## Selecting from point defects in crystals that contain bromine by gap between filled and empty levels

The task is to find, among 12 point defects in crystals that contain bromine, a crystal with a gap between filled and empty levels of 0.40 eV, within 0.06 eV. Each candidate is calculated in turn with PBE in the unnamed plane-wave code. Earlier calculations give the change in volume per atom of each candidate, listed below.

```
candidate    crystal structure                                                                defect  change in volume (%)
KBa2AsBr2                P-6m2                                            Sr-doped, cell of 24 atoms                 −1.30
CsKPtBr3Cl3                R3m                                            Na-doped, cell of 36 atoms                  0.16
Ag3Br2Cl                 P-3m1                                            Hg-doped, cell of 24 atoms                  1.82
K2PdBr4                 P4/mmm                                            Se-doped, cell of 28 atoms                  0.14
SrHBr                   P4/nmm                                            Cl-doped, cell of 48 atoms                 −0.58
NaLiBrCl                   R3m  Te-doped, −1.5% biaxial strain in the (0001) plane, cell of 28 atoms                  2.16
AuBr                      Fddd     Se-doped, +2% biaxial strain in the (110) plane, cell of 32 atoms                 −0.68
Cs2SnI3Br3                Fmm2                                            Se-doped, cell of 36 atoms                  0.57
Pb2BrClF2                 P4mm                                             O-doped, cell of 24 atoms                  2.13
Cs2Rb2BrCl3               Pmm2                     16.7% Te, +0.8% biaxial strain in the (100) plane                  2.52
Cs2BrCl                   R-3m                                            Se-doped, cell of 28 atoms                  0.32
SrHgPBr                   Pmm2                                            Sb-doped, cell of 32 atoms                  1.22
```

Earlier results for point defects in crystals that contain bromine show that those with a larger change in volume per atom mostly have a smaller gap between filled and empty levels. We use this to guide the choice. The first candidate is Te-doped NaLiBrCl, with a gap between filled and empty levels of 0.00 eV. That is too low, so the next candidate should have a smaller change in volume per atom: Hg-doped Ag3Br2Cl, with 1.82 %. It gives 0.00 eV. Too low. We move to Se-doped Cs2SnI3Br3, whose change in volume per atom is smaller at 0.57 %, and get 0.36 eV. That meets the target of 0.40 eV, and this crystal is the one we were after.